Adjustment of share of Ta replaced by Cr to meet a gap between filled and empty levels specification for Ta2O5 (Pmmn)

Question: at which share of Ta replaced by Cr does the gap between filled and empty levels of Ta2O5 (Pmmn) reach 0.58 eV, within 0.08 eV? Calculations with PBEsol in the unnamed plane-wave code are used to answer it. Runs are available only at 0, 6.25, 12.5 and 25 %.

Run 1 was made at 6.25 % and gave 0.85 eV.

A second point is needed to find the direction, as the value is too high. At 12.5 % it is 0.63 eV. This lies within tolerance of the target of 0.58 eV, and the search ends after two runs.